## Screening crystals that contain boron by elastic constant C11

Our task is to find, among 12 crystals that contain boron, a crystal with an elastic constant C11 of 245.48 GPa, within 10.00 GPa. Each candidate gets its own PBEsol calculation in GPAW.

The table below collects the formation energy of each candidate, as earlier calculations give it.

<table>
<tr><th>candidate</th><th>structure</th><th>formation energy (eV/atom)</th></tr>
<tr><td>LuBO3</td><td>R-3c</td><td>−3.1087</td></tr>
<tr><td>AlBAsN</td><td>R3m</td><td>−0.5855</td></tr>
<tr><td>GaBSbAs</td><td>R3m</td><td>0.0753</td></tr>
<tr><td>Al2BSbAs2</td><td>I-4m2</td><td>0.0750</td></tr>
<tr><td>CuBTe2</td><td>I-42d</td><td>0.1387</td></tr>
<tr><td>B2Te5</td><td>I4/m</td><td>0.1998</td></tr>
<tr><td>LuYCo6B4</td><td>P6/mmm</td><td>−0.5709</td></tr>
<tr><td>LuBSe3</td><td>R-3c</td><td>−0.8038</td></tr>
<tr><td>YB6</td><td>Pm-3m</td><td>−0.4004</td></tr>
<tr><td>InBSb2</td><td>P-4m2</td><td>0.3838</td></tr>
<tr><td>Al2BAsP2</td><td>I-4m2</td><td>−0.2222</td></tr>
<tr><td>ZrHfSiB</td><td>P4/mmm</td><td>−0.4048</td></tr>
</table>

Among crystals that contain boron, a higher formation energy mostly goes with a lower elastic constant C11, judging by earlier results. That guides our choice here.

First up is B2Te5. It comes out at 59.93 GPa. That is too low, so we pick a crystal with a lower formation energy: LuBSe3, at −0.8038 eV/atom, which gives 112.45 GPa. Since we're below the target, we try LuBO3, with its lower formation energy of −3.1087 eV/atom. It gives 296.61 GPa. Look at what the three runs give us. Together with the search rule, they say the crystal we want has a formation energy between −3.1087 eV/atom and −0.8038 eV/atom, with 245.48 GPa as the aim. No candidate we have not tried yet lands in that range, so the search stops here. The nearest value belongs to LuBO3, at 296.61 GPa.